Which of 13 crystals of space group R3 has a band gap of 2.88 eV, within 0.10 eV? The band gap is calculated for one candidate at a time with LDA in GPAW. Each crystal structure had been relaxed with rev-vdW-DF2 beforehand. Each candidate's mean atomic mass is already available, as listed here.

\begin{tabular}{lr}
\hline
candidate & mean atomic mass (u) \\
\hline
CdSnP2S6 & 49 \\
CdSiCl6 & 44 \\
TiMnI6 & 108 \\
MgSi2GeO6 & 25 \\
MgHf2GeO6 & 55 \\
LiTaAuCl6 & 66 \\
LiAuWCl6 & 67 \\
CrFeBr3Cl3 & 57 \\
LiTaAuI6 & 127 \\
TiCrCl6 & 39 \\
MnPbCl6 & 59 \\
Mo2GePbTe6 & 124 \\
PtMoSnSe6 & 98 \\
\hline
\end{tabular}

Previous work on crystals of space group R3 shows that their mean atomic masses and band gaps mostly move in opposite directions, which guides the selection. For PtMoSnSe6, calculated first, the result is 0.00 eV. The result is below the target. We turn to MgSi2GeO6, whose mean atomic mass is lower at 25 u, and obtain 2.92 eV. That settles the search: this crystal is the one wanted.